The target is a band gap of 2.031 eV for ScTaPb2O6 (P4/mmm), with a tolerance of 0.006 eV. The setting varied is pressure, and each point is calculated with PBE in VASP. Runs are restricted to 0, 2, 4 and 8 GPa, with no intermediate settings possible.

The search begins at 2 GPa, with a result of 2.064 eV.

The value is above the target. To see the direction of change, the next run is at 0 GPa, which gives 2.091 eV.

A straight line through the last two results puts the target near 4.4 GPa. We run the nearest available setting, 4 GPa, and get 2.035 eV.

This is within the tolerance, so the search ends after three runs.